For TaSbO5 (I4mm), we search for the pressure that brings the volume per atom to 18.033 Å³, accepting any result within 0.100 Å³. All runs use PBE in GPAW. Runs are available at 0, 5, 10 and 20 GPa and at no other settings.

The first run, at 0 GPa, gives 18.814 Å³.

The value obtained so far is too high. Since pressure lowers the volume per atom, the next run uses 10 GPa, which gives 17.334 Å³.

At 5 GPa, the available setting closest to the linear estimate of 5.3 GPa from the last two runs, the result is 18.047 Å³.

The result is close enough to the target of 18.033 Å³, and no further runs are needed.